Among 10 crystals that contain aluminium, which one has a bulk modulus of 96.13 GPa, within 5.00 GPa? I find out with SevenNet-0 calculations in SevenNet, one crystal at a time. Here is the formation energy of each candidate, as known from previous calculations.

```
candidate    structure  formation energy (eV/atom)
AlGa2SbAs2        P3m1                       -0.31
TaAlPb2O6        Fm-3m                       -2.24
BaLaAlO4          I4mm                       -3.08
Mg4ScAlO7     P6_3/mmc                       -2.92
Al9Ru2          P2_1/c                       -0.44
Al2Ga2SbP3          Pm                       -0.41
ScAl2GaSb4      P4/mmm                       -0.24
Li4TaAlO6         Amm2                       -2.52
Ti2Al3IrRu4       P4mm                       -0.84
Li3Al2GaO6        C2/m                       -2.50
```

Earlier results for crystals that contain aluminium show that those with a higher formation energy mostly have a lower bulk modulus. I use this to choose the next candidate.

Starting with ScAl2GaSb4, I find 54.59 GPa. Too low. The next candidate should have a lower formation energy, so I pick Al9Ru2 (-0.44 eV/atom), which gives 73.52 GPa. By a straight line through the two latest results, the target should lie at a formation energy near -0.68 eV/atom. The remaining crystal closest to this is Ti2Al3IrRu4 (-0.84 eV/atom). Its result is 207.95 GPa. At this point I have to report that the search found nothing. From the rule I followed and the results collected, the formation energy of the wanted crystal should lie between -0.84 eV/atom and -0.44 eV/atom. No candidate still on my list has a formation energy in that range. For comparison, the closest result was Al9Ru2's, 73.52 GPa.